Screening crystals of space group R3m for a chosen minimum optical phonon frequency

The aim was to find, among 15 crystals of space group R3m, one whose minimum optical phonon frequency is 49.9 cm⁻¹ to within 4.0 cm⁻¹. I used PET-OMat-S in UPET and calculated one candidate at a time.

For each candidate, the bulk modulus is already known from earlier calculations. I collect these values in the following table.

| candidate | bulk modulus (GPa) |
|---|---|
| NiSnAs2 | 65.75 |
| V2NiPtSi2 | 157.92 |
| In4CdP4S | 57.07 |
| Al2In3As3P2 | 58.48 |
| Be3Cd2TeS4 | 59.49 |
| Cr2Pt2SnSb | 114.23 |
| NaSbSeS | 37.94 |
| Hf2Ti2NbN5 | 266.44 |
| Ti2Al2Cu | 98.63 |
| V2Ni9W | 214.60 |
| MgCuSe2 | 52.15 |
| ZrNbSiB | 154.45 |
| AlGa2BSb4 | 52.69 |
| Mg2Hg2TeSe3 | 39.53 |
| MoSiC2 | 201.74 |

Among crystals of space group R3m, earlier results show that those with a higher bulk modulus mostly have a higher minimum optical phonon frequency. I used this to guide the choice.

The first candidate is Hf2Ti2NbN5, and its minimum optical phonon frequency comes out as 93.1 cm⁻¹. Since the result is too high, the next candidate has a lower bulk modulus. I chose MoSiC2 (201.74 GPa), which gives 141.8 cm⁻¹. Against the rule of thumb, MoSiC2 took the result further from the target. The bulk modulus alone does not decide the outcome, and the search goes on. Since the result is too high, the next candidate has a lower bulk modulus. I chose MgCuSe2 (52.15 GPa), which gives 49.0 cm⁻¹. This is the crystal sought, with a value that matches 49.9 cm⁻¹ within the tolerance.